**Finding the biaxial strain in the (0001) plane that gives Ru (hcp) a chosen product of resistivity and mean free path**

Runs in the unnamed code with r2SCAN are used to find the biaxial strain in the (0001) plane at which the product of resistivity and mean free path of Ru (hcp) comes to 4.52 ×10⁻¹⁶ Ω m², to within 0.01 ×10⁻¹⁶ Ω m². The choice is restricted to -3, -2, -1 and 0 %.

The first run, at 0 %, gives 4.61 ×10⁻¹⁶ Ω m². -2 % comes next and gives 4.42 ×10⁻¹⁶ Ω m². The opening run, made at the end of the range, came out too high, which left only one direction to search. A straight line through the last two runs reaches the target at about -0.9 %. The nearest available setting, -1 %, gives 4.52 ×10⁻¹⁶ Ω m². That meets the target of 4.52 ×10⁻¹⁶ Ω m² within the tolerance, so no further runs are needed.